Calculations with PET-OMAD-S+D3(BJ) in UPET are used to find at which biaxial strain in the (0001) plane the volume per atom of Mg2HgTe2Se (P3m1) comes to 30.417 Å³, within 0.050 Å³. The choice of setting is limited to -1.2, 0, +1.2 and +2.4 %.

First run: 0 %, giving 30.120 Å³. The current result is too low. It is known that stretching a crystal usually gives it more volume. This points to +2.4 %, which gives 30.866 Å³. A straight line through the last two runs reaches the target at about +1.0 %. The nearest available setting is +1.2 %. It gives 30.446 Å³. That is close enough to 30.417 Å³. No further runs are needed.